The biaxial strain in its plane at which NbIBrO (single layer) attains a prescribed band gap

The question is at which biaxial strain in its plane the band gap of NbIBrO (single layer) reaches 0.869 eV, within 0.020 eV. It is answered by calculations with PBEsol in GPAW 26.7.0. The crystal structures had previously been relaxed with PBE. At settings other than -1.5, 0, +1.5 and +3 %, no runs could be done.

The calculation at +1.5 % serves as a starting point and gives 0.935 eV. Being too high, the result calls for a change of setting whose direction is not yet known. The run at 0 % gives 0.828 eV. The search ends without a setting that satisfies the tolerance. The results for 0 % and +1.5 %, which are neighbours in the available range, enclose the target of 0.869 eV. The closer one belongs to 0 % and equals 0.828 eV. The linear estimate for the target is +0.6 %.